Using TASK in GPAW, I calculated the band gap for one candidate at a time, to find which of 9 crystals that contain germanium reaches 2.091 eV within 0.100 eV. Before these calculations, the structures were relaxed with r2SCAN. Below is the mean atomic mass of every candidate, which did not need to be calculated:

```
candidate,mean atomic mass (u)
Ti2SiGeO8 (I-4),27
Si7Ge (I-42m),34
Zn2Ge2SbAsP2 (P1),67
Ge3Te2Se (C2/m),92
GeSiC2 (P-4m2),31
Si2GeSnO8 (P-1),31
Ga2CdGeAs4 (I-42m),78
Cu2HgGeS4 (I-42m),66
Hf2SiGeO8 (I-4m2),49
```

Among crystals that contain germanium, a higher mean atomic mass has mostly gone together with a smaller band gap in earlier results, and this guided the search.

For Ti2SiGeO8, the first candidate, the result was 3.238 eV. The result being too high, the next candidate was Si7Ge, which has a higher mean atomic mass (34 u). It gave 0.902 eV. As the value was too low, I moved to GeSiC2, whose mean atomic mass of 31 u is lower. It gave 2.109 eV. This is the crystal sought. The search took three runs in total.